The question was at which pressure the lattice parameter c of HfMoO5 (Pmn2_1) reaches 12.9907 Å, within 0.0070 Å. It was answered by calculations with PBEsol in VASP. Only 0, 2, 4 and 6 GPa are available as settings for these runs.

A value of 13.1209 Å was obtained from the first run, at 0 GPa. The run so far gave a value that is too high, and pressure usually shortens the lattice parameters. This points towards 4 GPa, which was run next and gave 13.0295 Å. A linear estimate from the last two runs puts the target at about 5.7 GPa, so the nearest setting available, 6 GPa, was used next. It gave 12.9886 Å. The target of 12.9907 Å is met within the tolerance, so no further runs were needed.